**Screening crystals that contain oxygen for a target density**

For 15 crystals that contain oxygen, the density is computed candidate by candidate with PET-OMAD-S in UPET until one reaches 3.690 g/cm³ within 0.200 g/cm³.

The mean atomic mass of each candidate is known beforehand and listed below.

\begin{tabular}{lr}
\hline
candidate & mean atomic mass (u) \\
\hline
Mo3O (P-31c) & 76 \\
YScTa2O8 (P2) & 52 \\
Ca3MgO4 (Pm-3m) & 26 \\
Li2TaNbO6 (Amm2) & 38 \\
ZnCu2O4 (I4\_1/a) & 37 \\
WMoO6 (P4cc) & 47 \\
WSi3O8 (Immm) & 33 \\
KYCuO3 (Imm2) & 40 \\
SnSiO4 (Pc) & 35 \\
SrHf2SnO6 (P4/mmm) & 66 \\
YAsO4 (I4\_1/amd) & 38 \\
Al2O3 (Ia-3) & 20 \\
Li7BiO6 (R3) & 25 \\
CuBiO2 (P2\_1/m) & 76 \\
Li2HfMoO6 (C2) & 38 \\
\hline
\end{tabular}

Previous results for crystals that contain oxygen establish a tendency for the density to be higher where the mean atomic mass is higher. The search makes use of this. Starting with YAsO4, the density is 4.777 g/cm³. Since the result is too high, the next candidate has a lower mean atomic mass. Li7BiO6, with 25 u, gives 4.267 g/cm³. This is above the target, so the next candidate has a lower mean atomic mass: Al2O3, with a mean atomic mass of 20 u. It gives 3.824 g/cm³. This crystal meets the criterion. The search ends after three runs.